**LiV4BiO12 (P-1): finding the pressure that gives the wanted density**

We want the density of LiV4BiO12 (P-1) to be 4.92 g/cm³, give or take 0.02 g/cm³. The setting we change is the pressure. Each run is a PBEsol calculation in VASP 6.6.1. The calculations can be done at 0, 2.5, 5, 7.5 and 10 GPa. No other settings are available.

At 0 GPa, the first run gives 4.79 g/cm³. With the value too low, we look to what we know: pressure raises the density. This points to 5 GPa, which gives 5.05 g/cm³. From the last two runs, a linear estimate puts the target at about 2.5 GPa. We take 2.5 GPa, the closest available. It gives 4.93 g/cm³. Good, that is within the tolerance. No more runs are needed.